The task is to find the pressure at which MnAu2 (I4/mmm) has a Fermi velocity of 8.08 ×10⁵ m/s, to within 0.02 ×10⁵ m/s. The answer is sought through AM05 calculations in SIESTA. The geometries were taken from an earlier relaxation with PBE. Runs can be performed only at 0, 5, 10 and 15 GPa.

The search begins at 15 GPa, which gives 8.25 ×10⁵ m/s. At the extreme setting used first, the value was too high. This leaves only the settings on one side to be tried. The run at 5 GPa gives 8.09 ×10⁵ m/s. The result meets the target within the tolerance, and the search stops here, after two runs.